**Data on ZrTi2SnO8 (I-4): transverse strain versus strain along [001] under uniaxial stress**

The search described below seeks the strain along [001] under uniaxial stress at which ZrTi2SnO8 (I-4) has a transverse strain of -0.44 %, within 0.05 %, with every run done with PET-OMAD-S+D3(BJ) in UPET 0.3.1. Runs are available at -2.4, -1.2, +1.2 and +2.4 % and at no other settings, which means the setting in question can only be one of these.

The search begins at +1.2 %, where the result is -0.24 %. It is known that a crystal that is stretched in one direction usually shrinks across it. With the current value too high, this pointed the search toward +2.4 %, and the run there gave -0.46 %. Since the value is within the tolerance, the search ends at this run, having used two runs in total. Between the runs, a value of exactly -0.44 % would correspond to about +2.29 %.